Search among crystals of three elements by elastic constant C12

Which of 12 crystals of three elements has an elastic constant C12 of 38 GPa, within 6 GPa, is determined by calculating the elastic constant C12 for one candidate at a time with MACE-MPA-0 in MACE. Listed below is the volume per atom of every candidate, as known from earlier calculations.

```json
[
  {"candidate": "NbGeO4 (R-3m)", "volume per atom (Å³)": 10.6},
  {"candidate": "Ti3AlCo4 (Im-3m)", "volume per atom (Å³)": 12.7},
  {"candidate": "Co4SiGe3 (R3)", "volume per atom (Å³)": 12.0},
  {"candidate": "TaMoC2 (P-3m1)", "volume per atom (Å³)": 11.1},
  {"candidate": "CrGaCo2 (Heusler)", "volume per atom (Å³)": 11.7},
  {"candidate": "Y2ZnO4 (R3m)", "volume per atom (Å³)": 14.9},
  {"candidate": "NbAlC2 (R-3m)", "volume per atom (Å³)": 10.8},
  {"candidate": "AlCuTe2 (R3m)", "volume per atom (Å³)": 28.2},
  {"candidate": "Zn3HgO4 (P3m1)", "volume per atom (Å³)": 13.7},
  {"candidate": "PdPtSi (P3m1)", "volume per atom (Å³)": 15.4},
  {"candidate": "ZrMoN2 (R-3m)", "volume per atom (Å³)": 11.3},
  {"candidate": "KGdTe2 (R-3m)", "volume per atom (Å³)": 37.0}
]
```

Among crystals of three elements, a larger volume per atom has mostly gone with a lower elastic constant C12 in earlier results. The choice of candidate is guided by this. The elastic constant C12 of KGdTe2, taken first, comes out as 14 GPa. With the result too low, AlCuTe2 is calculated next, as its volume per atom of 28.2 Å³ is smaller. The value obtained is 39 GPa. This result is close enough to 38 GPa, and the crystal is taken as the one sought. In total, two runs were made.